## Worked example: finding the biaxial strain in the (100) plane at which LuYSi2O7 (C2/m) reaches a chosen effective hole mass

Here is a search problem. For LuYSi2O7 (C2/m), at which biaxial strain in the (100) plane does the effective hole mass come to 2.760 mₑ within 0.010 mₑ? The runs use PBEsol in VASP. For this exercise, a calculation can be done at -1.5, -1, -0.5 and 0 %, but not in between or beyond these values.

We start at 0 %. The result is 2.677 mₑ. We began at one end of the range and got a value below the target. The search can only continue in one direction now. Trying -1 % gives 2.870 mₑ.

A linear estimate from the last two runs puts the target at roughly -0.43 %. The nearest setting we can use is -0.5 %, which gives 2.764 mₑ. This is within the tolerance, so the search ends here.